To identify which of 11 films with (0001) faces has an ionisation energy of 4.0 eV within 0.2 eV, we compute the ionisation energy of individual candidates sequentially with r2SCAN in VASP. The geometries used here were obtained from an earlier relaxation with PBEsol.

Earlier calculations provide the band gap for every candidate, as summarised in the following table.

| candidate | crystal structure | film | band gap (eV) |
|---|---|---|---|
| TiZnO3(0001) | R-3 | 9.2 Å | 3.551 |
| Ge15Sb2N18(0001) | – | 8 Å, Sb at the surface | 0.868 |
| Sc2O3(0001) | R-3c | 9.4 Å | 4.646 |
| Ba3GaN3(0001) | – | 8 Å, Ga at the surface | 0.873 |
| CO2(0001) | P3_121 | 4.6 Å | 6.096 |
| Ge3N4(0001) | P6_3/m | 4.6 Å | 0.642 |
| CaMg2Bi2(0001) | P-3m1 | 22.8 Å | 1.215 |
| Lu2O3(0001) | P-3m1 | 5.6 Å | 4.427 |
| CaMg2Sb2(0001) | P-3m1 | 14.9 Å | 1.527 |
| Na3Sb(0001) | P6_3/mmc | 18.9 Å | 1.036 |
| Ba9Al2GaN9(0001) | – | 8 Å, Al at the surface | 0.906 |

Within films with (0001) faces, a larger band gap has mostly been found together with a higher ionisation energy in previous results, and this observation informs which candidate is examined next.

1. The initial candidate, Ba9Al2GaN9(0001), returns an ionisation energy of 2.9 eV.
2. With the result too low, CaMg2Sb2(0001) is selected for its larger band gap (1.527 eV). Its calculated value is 4.0 eV.

Its result meets the target of 4.0 eV, so this is the crystal that was looked for.